Setting the biaxial strain in the (001) plane to get the target mean nearest-neighbour distance for ZrCuSi2 (P4/nmm)

My goal was a mean nearest-neighbour distance of 2.5131 Å for ZrCuSi2 (P4/nmm), within 0.0020 Å, by adjusting the biaxial strain in the (001) plane. I did the calculations in the unnamed code at the PBE level. The settings available to me are -3, -2, -1 and 0 %, and nothing in between.

Starting at 0 %, I got a value of 2.5539 Å. The value so far was too high. Since stretching a crystal usually moves its atoms apart, I knew which side to go to, and the next run at −2 % gave 2.5268 Å. Following a straight line through the last two results, I expected the target near −3.0 %. So I tried −3 %, the nearest setting, and got 2.5134 Å. That falls within the tolerance, so I did not need further runs. It took three runs in all.